The question is which of 10 crystals of space group Cmmm has a density of 6.22 g/cm³, within 0.20 g/cm³. The density is calculated with r2SCAN in the unnamed plane-wave code, one candidate at a time. The candidates and their known mean atomic mass are these:

```
candidate	mean atomic mass (u)
BaCu3O4	49.00
HfTi2Pb3O9	69.32
SiGe2SnO8	35.00
ZrHf2NbN4	74.64
AlW7	164.23
Al2In2SbAs2P	73.27
Y3HfN4	62.65
Na6AgAuO4	42.23
Ba2SrZr2SnO9	53.83
VInO4	38.29
```

The choice is guided by earlier results for crystals of space group Cmmm, in which the density is mostly higher where the mean atomic mass is higher. Starting with ZrHf2NbN4, the result is 10.79 g/cm³. Too high. Moving to a lower mean atomic mass, the next candidate is SiGe2SnO8 (35.00 u), which gives 6.08 g/cm³. This is the crystal in question, and no further candidates need be examined.